At which pressure does the density of NdVO3 (cubic perovskite) reach 7.391 g/cm³, within 0.010 g/cm³? PBEsol calculations in VASP answer this. The entries for this crystal cover 0, 1.5, 3, 4.5 and 6 GPa and no other settings.

The search begins at 0 GPa with a result of 7.338 g/cm³. The value so far is too low. Since pressure raises the density, the next run uses 3 GPa, which gives 7.439 g/cm³.

Drawing a straight line through the last two runs puts the target near 1.6 GPa. The closest available setting is 1.5 GPa, which gives 7.389 g/cm³. This satisfies the tolerance. No more settings are tried.